Biaxial strain in the (0001) plane needed to reach a target minimum direct gap in W4SeS7 (P3m1)

For W4SeS7 (P3m1), the question is which biaxial strain in the (0001) plane gives a minimum direct gap of 1.25 eV, within 0.02 eV. Calculations with PBE+D3(BJ), run in the unnamed code, are used to answer it. The data set covers the settings 0, +0.8, +1.6 and +2.4 % and no others.

At +2.4 %, the starting point, the result is 1.04 eV. Run one used an extreme setting and fell short of the target. With only one direction left to try, +0.8 % came next and gave 1.25 eV. This is close enough to 1.25 eV to stop, after two runs in total.